Task: determine the biaxial strain in the (100) plane for which the density of HfTi2NbN4 (P4mm) equals 8.786 g/cm³ to within 0.020 g/cm³, using PBEsol calculations in VASP. The runs are restricted to -1.5, -0.75, 0, +0.75 and +1.5 %, and no other settings are available.

The first run, at 0 %, gives 8.614 g/cm³.

So far the result is too low, and stretching a crystal usually lowers its density. This points to −0.75 %, where we obtain 8.697 g/cm³.

A straight line through the two latest results meets the target near −1.55 %, so the next run is at −1.5 %: 8.780 g/cm³.

The result agrees with the target of 8.786 g/cm³ within the tolerance, so no further runs are needed.